This search looks for the biaxial strain in the (0001) plane that brings the band gap of SnO2 (P6_3mc) to 1.26 eV. A deviation of up to 0.08 eV is accepted. All runs use r2SCAN in GPAW. Structural relaxation was done separately, using PBE+D3(BJ). The set of possible settings was limited to 0, +1.5, +3 and +4.5 %.

At 0 %, the calculation yields 2.19 eV. Since the first setting lies at one end of the range, a result that is too high leaves only one side open. The search moves to +1.5 %. This run gives 1.83 eV. Fitting a straight line to the last two runs points to about +3.9 %. We take +4.5 % as the nearest option. The result is 1.05 eV. By a linear estimate, the target lies at roughly +3.7 %. The run is made at +3 %, the nearest available setting. It returns 1.45 eV. No setting meets the target of 1.26 eV. The neighbouring settings +3 % and +4.5 % give results on either side of it, but neither lies within the tolerance. The closer of the two is +3 %, with 1.45 eV. A straight line between the two results reaches the target at about +3.7 %.

For reference, every run from this screening is given below. The rows follow the order of execution.

| strain (%) | band gap (eV) |
|---|---|
| 0 | 2.19 |
| 1.5 | 1.83 |
| 4.5 | 1.05 |
| 3 | 1.45 |